Among 12 crystals that contain carbon, find one with a shear modulus of 144 GPa to within 7 GPa. Each candidate needs its own MACE-MPA-0 calculation in MACE.

From earlier calculations we have the formation energy of all candidates. The table lists them.

| candidate | structure | formation energy (eV/atom) |
|---|---|---|
| Nb4ZnPbC2 | P-6m2 | -0.34 |
| Nb4VC2N3 | P-6m2 | -0.69 |
| GeSe4C | Cc | 0.27 |
| CeB5C | P4mm | -0.44 |
| Ta2Nb2VC5 | R3m | -0.54 |
| Ti2Nb2C3N | I4/mmm | -0.94 |
| HfWSiC | R3m | -0.35 |
| Ti2TaNbC4 | P4/mmm | -0.78 |
| Fe6Ge2C | P-62m | 0.00 |
| GeSn2C | R3m | 0.58 |
| Al5Ga5P2C6 | P3m1 | 0.14 |
| In2CO | Imma | 0.01 |

For crystals that contain carbon, earlier results link formation energy and shear modulus. Where the formation energy is higher, the shear modulus is mostly lower. That steers the search.

We begin with CeB5C. It gives 104 GPa. The result is below the target. We move to Nb4VC2N3, with a lower formation energy of -0.69 eV/atom. Its result is 140 GPa. That is the crystal we wanted. It took two runs.